For Y3ScCu4 (Im-3m), we look for the biaxial strain in the (111) plane that gives a strain normal to the plane of 0.556 %, accepting a deviation of 0.080 %. The runs are done with GPAW at the PBEsol level. In this protocol, the allowed settings are fixed to -1, -0.5, +0.5 and +1 %. Intermediate settings cannot be run.

The starting point is -1 %, with a result of 0.803 %. Known from physics: a crystal that is stretched in a plane usually gets thinner across it. With the current value too high, the search moves to +0.5 % and obtains -0.380 %.

A straight line through the two latest points gives about -0.69 %. We run the nearest available setting, -0.5 %, and get 0.395 %. Since -1 % and -0.5 % are adjacent settings and their results lie on opposite sides of the target of 0.556 %, the search cannot go further. Neither is close enough. Of the two, -0.5 % comes nearer, giving 0.395 %. Drawing a straight line between the two results, the target would lie at about -0.70 %.

Below, the runs described in this section are listed in the order in which they were done.

| strain (%) | normal strain (%) |
|---|---|
| -1 | 0.803 |
| 0.5 | -0.380 |
| -0.5 | 0.395 |